## Biaxial strain in the (0001) plane as a control parameter for the minimum direct gap of GaN (wurtzite)

The minimum direct gap of GaN (wurtzite) was calculated with the unnamed code at the r2SCAN level for several values of the biaxial strain in the (0001) plane, until a value of 2.254 eV was reached within 0.020 eV. Only the settings -2, -1, 0, +1 and +2 % could be sampled in the calculations.

The first calculation, performed at −2 %, yielded 2.423 eV. The first run sat at the edge of the available settings and exceeded the target. The search therefore moved inward to −1 %, where the result was 2.395 eV. The direction of the last step was correct, but a larger change was needed. At 0 %, a value of 2.351 eV was found. The target is reached at about +2.2 % according to a straight line through the last two results. At +2 %, the closest available setting, 2.099 eV was found. A straight line through the last two runs reaches the target at about +0.8 %. The nearest available setting, +1 %, gave 2.243 eV. The target of 2.254 eV is thus met within the tolerance, and the search was concluded after five runs.